Search among crystals that contain zirconium for a target elastic constant C33

The aim is to find, among 11 crystals that contain zirconium, one with an elastic constant C33 of 321.6 GPa within 10.0 GPa. Candidates are calculated one at a time with r2SCAN in the unnamed plane-wave code.

Earlier calculations give the volume per atom of each candidate, listed below.

| candidate | structure | volume per atom (Å³) |
|---|---|---|
| Zr3HfN4 | P-6m2 | 11.95 |
| Ba2ZrTiO6 | P4/mmm | 13.78 |
| ZrTe | NiAs type | 24.12 |
| Ba2ZrNbO6 | P4/mmm | 14.33 |
| Zr2PC | P-3m1 | 15.74 |
| Zr2HfNbN4 | I-4m2 | 11.60 |
| ZrSn3S8 | R-3m | 23.83 |
| ZrVWC2 | R3m | 12.23 |
| ZrCo2Si2 | I4/mmm | 13.28 |
| Zr2SnC | P6_3/mmc | 18.07 |
| ZrIrP2 | P4/nmm | 15.99 |

Within crystals that contain zirconium, earlier data show that crystals with a larger volume per atom mostly have a lower elastic constant C33. This is used to direct the search. The first candidate is ZrIrP2, whose elastic constant C33 comes out as 271.1 GPa. The result falls short of the target, so the search turns to a smaller volume per atom. With Ba2ZrTiO6, whose volume per atom is 13.78 Å³, the value is 319.2 GPa. The crystal therefore meets the requirement, and the search stops after two runs.